The task is to find which of 13 crystals that contain titanium has a maximum zone-centre phonon frequency without LO shift of 497.39 cm⁻¹, within 20.00 cm⁻¹. For this, the maximum zone-centre phonon frequency without LO shift of one candidate after another is calculated with MACE-MPA-0, using MACE.

From earlier calculations, the volume per atom is already available for every candidate. These values are shown below.

| candidate | structure | volume per atom (Å³) |
|---|---|---|
| Hf2TiMoSi4 | Pmm2 | 16.4 |
| Ti2AlB | P6_3/mmc | 14.6 |
| HfTi2Pb3O9 | Pmm2 | 13.9 |
| TiAlCuIr | F-43m | 14.2 |
| CsTi2P2 | I4/mmm | 26.0 |
| Ti2W2SiGe | P4mm | 15.8 |
| HfTi6C2N5 | R3m | 10.1 |
| ZrHfTiN3 | P3m1 | 11.2 |
| TiH | P4_2/mmc | 10.0 |
| Ti2SnPb3O9 | Cmmm | 13.0 |
| TiNiSi4 | Amm2 | 13.0 |
| TiTaSi2 | Cmmm | 15.1 |
| Ti2MoSi4Ge2 | C222 | 14.5 |

Earlier results for crystals that contain titanium show that those with a larger volume per atom mostly have a lower maximum zone-centre phonon frequency without LO shift. This is used to guide the choice of the next candidate.

The search is started with TiNiSi4. Its maximum zone-centre phonon frequency without LO shift comes out as 345.13 cm⁻¹. This result is too low, so a crystal with a smaller volume per atom is chosen next: ZrHfTiN3, whose volume per atom is 11.2 Å³. It gives 509.28 cm⁻¹. The target, 497.39 cm⁻¹, is met within the tolerance, so the search ends with this crystal after two runs.